The strain along [110] under uniaxial stress that gives NbAs (I4_1md) a chosen volume per atom

The volume per atom of NbAs (I4_1md) should come to 16.965 Å³, within 0.009 Å³. The strain along [110] under uniaxial stress that achieves this is sought with PBEsol in the unnamed code. Runs are possible only at -2.25, -1.5, -0.75 and 0 %.

Starting at 0 % yields 17.145 Å³. So far the result is too high, and stretching a crystal usually gives it more volume. That points to -0.75 %, which gives 17.099 Å³.

Going the same way, the search continues at -2.25 %. Result: 16.965 Å³. Close enough to 16.965 Å³. The search stops after three runs.

All runs described above are listed below in the order they were made.

| strain (%) | volume per atom (Å³) |
|---|---|
| 0 | 17.145 |
| -0.75 | 17.099 |
| -2.25 | 16.965 |